Worked example: tuning the band gap of BaTe (rock salt) through the thickness of a film with (110) faces

For BaTe (rock salt), we look for the thickness of a film with (110) faces at which the band gap comes to 1.238 eV, allowing a deviation of 0.040 eV. Each run uses PBEsol in PySCF. Calculations are available only at the following settings: 4.9, 9.8, 14.8 and 19.7 Å.

The first run, at 9.8 Å, gives 1.459 eV. So far the value is above the target. A second point at 4.9 Å gives 2.285 eV.

The value moved away from the target. Going to the other side, to 19.7 Å, yields 1.150 eV. The results at 9.8 Å and 19.7 Å bracket the target. At 14.8 Å, in between, we obtain 1.244 eV. With this result inside the tolerance, the search ends after four runs.